**Which strain along [100] under uniaxial stress gives SiSn (Imm2) the required volume per atom**

PBEsol calculations in SIESTA locate the strain along [100] under uniaxial stress that gives SiSn (Imm2) a volume per atom of 27.50 Å³, within 0.03 Å³. The available runs cover -2, -1, 0, +1 and +2 % and no settings in between.

The search begins at 0 %, which gives 27.21 Å³. The current result is too low, and stretching a crystal usually gives it more volume. The search therefore tries +1 % next and obtains 27.36 Å³. A linear estimate from the last two results points to roughly +1.9 %, so the next run goes to +2 %, the closest available setting, and returns 27.50 Å³. That meets the target of 27.50 Å³ within the tolerance, and the search stops.